Find the pressure at which CuAg2Sn (Pmn2_1) has a lattice parameter b of 4.8462 Å, within 0.0070 Å. The runs use SevenNet-0 in SevenNet 0.13.0. We may compute the crystal at 0, 5, 10, 15 and 20 GPa and at no other setting.

A first run at 0 GPa yields 5.0575 Å. The value is too high. We know that pressure usually shortens the lattice parameters, so 5 GPa is the setting to try, and it yields 4.9620 Å. A linear estimate gives about 11.1 GPa. The nearest setting that can be run is 10 GPa. It gives 4.9043 Å. A straight line through the last two runs reaches the target at about 15.0 GPa. The nearest available setting is 15 GPa, which gives 4.8626 Å. Still short of the target in the right direction, we move further to 20 GPa. It yields 4.8270 Å. No setting meets the tolerance. The target 4.8462 Å lies between the results for the neighbours 15 GPa and 20 GPa, but neither is close enough. The nearer is 15 GPa, with 4.8626 Å, and a straight line between the two reaches 4.8462 Å at about 17.3 GPa.

The complete sequence of runs is given in the table that follows.

| pressure (GPa) | b (Å) |
|---|---|
| 0 | 5.0575 |
| 5 | 4.9620 |
| 10 | 4.9043 |
| 15 | 4.8626 |
| 20 | 4.8270 |